Using r2SCAN in VASP, I calculated the ionisation energy for one candidate at a time, to find which of 10 films that contain phosphorus reaches 4.98 eV within 0.03 eV.

The table below lists the band gap of each candidate, as known from earlier calculations.

```
candidate           crystal structure    film  band gap (eV)
In3SbAsP(010)                      Cm   6.6 Å          0.683
Al2SbP(11-20)                     R3m  12.4 Å          0.890
Al2PN(11-20)                      R3m   5.2 Å          1.226
CuP2(110)                      P2_1/c   3.5 Å          0.412
Ga2In3As3P2(11-20)                R3m   8.2 Å          1.467
AlGa2AsP2(11-20)                 P3m1   3.9 Å          2.233
AlGaIn3P5(11-20)                  R3m   4.0 Å          2.254
GaP(11-20)                   wurtzite   7.7 Å          2.029
In5Sb3P2(100)                    Imm2   8.9 Å          1.282
GaIn2AsP2(010)                     Cc  18.5 Å          1.318
```

For films that contain phosphorus, earlier results indicate that the ionisation energy is mostly higher where the band gap is larger. The choice of candidates followed this.

I began with In3SbAsP(010), whose ionisation energy came out as 5.10 eV.

Since this exceeds the target, I turned to a crystal with a smaller band gap, namely CuP2(110) (0.412 eV), and obtained 4.97 eV.

This result, 4.97 eV for CuP2(110), is within the tolerance, so the search ended after two runs.